The question was at which thickness of a film with (001) faces the electron affinity of AlN (rock salt) reaches 1.737 eV, within 0.030 eV. I answered it with PBE calculations in CP2K 2026.2. Keep in mind that the calculations can only be done at 4, 6.1, 8.1 and 10.1 Å.

I started at 8.1 Å, which gave 1.245 eV.

The value was below the target, so I added a run at 10.1 Å to see the direction. That gave 1.150 eV.

The step moved away from the target, so the next run was at 6.1 Å, on the other side, giving 1.421 eV.

Still short of the target after a step the right way, I tried 4 Å, which gave 1.747 eV.

With that, the target of 1.737 eV is met within the tolerance, and the search is done.